This section records a search among 11 crystals of three elements for one with a band gap of 2.0 eV, within 0.2 eV. Each candidate was calculated in turn with mBJ in VASP 6.6.1. Before the calculations, the crystal structures had been relaxed with PBEsol.

The mean atomic mass of each candidate is already known and is listed below.

```
candidate  structure  mean atomic mass (u)
ZnCdO2          R-3m                    52
KBiS2           R-3m                    78
Ag3AuS2         Ibam                    97
TaAlO4       P-42_1m                    45
BeCdF4          Cmmm                    33
PbZrO3          Pnma                    69
Li2PbO3         C2/c                    45
Hf2GeN4           Pm                    69
In3Ag5Se4         Cm                   100
SiGe4Sn           C2                    73
GaInN2          P3m1                    53
```

For crystals of three elements, earlier results indicate that a higher mean atomic mass mostly goes with a smaller value of band gap, and I chose the candidates with this in mind.

1. For the first candidate, GaInN2, the band gap is 1.4 eV.
2. The result lies below the target, so the next candidate was TaAlO4, with a lower mean atomic mass of 45 u. Its result is 4.8 eV.
3. A straight line through the last two results puts the target at a mean atomic mass of about 52 u. Of the remaining candidates, ZnCdO2 comes nearest, at 52 u. It gives 1.8 eV.

This is the crystal sought, with a value that matches 2.0 eV within the tolerance.